**Target minimum direct gap for SiO2 (P6_222): search over biaxial strain in the (10-10) plane**

Task: find the biaxial strain in the (10-10) plane at which the minimum direct gap of SiO2 (P6_222) reaches 6.192 eV, within 0.010 eV. Each run calculates the minimum direct gap with revPBE in Quantum ESPRESSO. Before these calculations, each structure was relaxed with PBEsol. Only the settings -3, -1.5, 0, +1.5 and +3 % are available for runs.

A first run at −1.5 % yields 6.164 eV. The result lies below the target, and a single run gives no direction. The run at 0 % gives 6.075 eV.

Wrong direction. Switching to the other side, the run at −3 % gives 6.192 eV. The result lies within the tolerance of the target, and the search stops after three runs.